Search over biaxial strain in the (100) plane for a target in-plane stress in GaInSbAs (Pmm2)

Calculations with PBEsol in VASP 6.6.1 serve to locate the biaxial strain in the (100) plane at which GaInSbAs (Pmm2) reaches an in-plane stress of 1.3 GPa, within 0.2 GPa. Runs are possible at -2.4, -1.2, +1.2 and +2.4 % only, so the answer has to be one of these settings.

The search begins at +2.4 %, with a result of 2.4 GPa. With the value too high, the choice of the next setting follows from the fact that more stretching needs more tensile stress. It is −1.2 %, with a result of −1.3 GPa. A straight line through the last two runs reaches the target at about +1.3 %. The nearest available setting is +1.2 %, which gives 1.3 GPa. With this value inside the tolerance, the search stops after three runs.